**TiGeO4 (Cmmm): setting the density by biaxial strain in the (010) plane**

We want to know at what biaxial strain in the (010) plane the density of TiGeO4 (Cmmm) comes to 5.100 g/cm³, give or take 0.007 g/cm³. To find out, we run PBEsol in VASP 6.6.1. Calculations are limited to this set: -0.5, 0, +0.5 and +1 %.

The first setting is 0 %, which gives 5.143 g/cm³.

We know that stretching a crystal usually lowers its density. With the current value too high, that points towards +0.5 %, and the run there gives 5.099 g/cm³.

This value is close enough to the target, and we stop after two runs.